We seek, among 8 films that contain cobalt, a crystal whose net spin moment per atom equals 1.300 μB to within 0.070 μB. Each candidate is computed in turn with PBE in VASP 6.6.1.

From earlier calculations, the density of states near the Fermi level of every candidate is already known and is given in the following table.

| candidate | crystal structure | film | DOS within 0.2 eV of the Fermi level (states/eV per atom) |
|---|---|---|---|
| CoSe2(001) | Pa-3 | 8.8 Å | 0.482 |
| Al2GaCo3(100) | – | 8 Å, Ga at the surface | 1.050 |
| CoNiPt(001) | – | 13 Å, Pt at the surface | 1.258 |
| CoNiCu(110) | I4mm | 7.1 Å | 1.138 |
| Co2PtRuSi4(100) | – | 9 Å, Pt at the surface | 0.622 |
| Fe2Co2Ni(001) | C2/m | 5.5 Å | 1.410 |
| Fe3Co2(0001) | R-3m | 12.3 Å | 0.813 |
| AlCo(11-20) | R-3m | 5.4 Å | 0.993 |

Earlier results for films that contain cobalt indicate that those with a higher density of states near the Fermi level mostly have a larger net spin moment per atom, which is used to guide the search.

The first candidate, CoSe2(001), gives a net spin moment per atom of 0.139 μB. Since the value is too low, Al2GaCo3(100) is tried next, having a higher density of states near the Fermi level of 1.050 states/eV per atom. It yields 0.356 μB. Next is Fe2Co2Ni(001), whose density of states near the Fermi level of 1.410 states/eV per atom is higher. Its result is 1.972 μB. A straight line through the last two results puts the target at a density of states near the Fermi level of about 1.260 states/eV per atom. Closest among those left is CoNiPt(001) (1.258 states/eV per atom), which gives 0.978 μB. The search concluded without a match. Based on the results obtained and the rule guiding the selection, the desired crystal should have a density of states near the Fermi level between 1.258 states/eV per atom and 1.410 states/eV per atom, yet none of the remaining untried candidates falls within this range. The closest computed value, 0.978 μB, was found for CoNiPt(001).